For Ba3Al2Si2 (Immm), we search for the biaxial strain in the (100) plane that brings the volume per atom to 31.0 Å³, allowing a deviation of 0.1 Å³. All runs use PET-OMAD-S in UPET. Only the following settings are available for runs: -3, -1.5, 0, +1.5 and +3 %.

The first run, at 0 %, gives 30.2 Å³. At this stage the value is too low. Physics helps with the next step: stretching a crystal usually gives it more volume. We therefore choose +1.5 %, which gives 31.0 Å³. The value falls within the tolerance, so no further runs are needed. In all, the search took two runs.